Finding the biaxial strain in the (111) plane that gives MgO (rock salt) the wanted minimum direct gap

The task here is to find the biaxial strain in the (111) plane at which MgO (rock salt) has a minimum direct gap of 4.910 eV, allowing 0.020 eV either way. The calculations use PBEsol in Quantum ESPRESSO. For this question, I am limited to -3.6, -2.4, -1.2 and 0 %.

The first run, at -1.2 %, gives 4.781 eV. The value so far is too low, but I do not yet know which way to go. A second run at 0 % gives 4.634 eV.

The linear estimate from the last two runs puts the target at about -2.3 %. The nearest setting I can use is -2.4 %, and there I get 4.921 eV. That meets the tolerance, and the search is complete.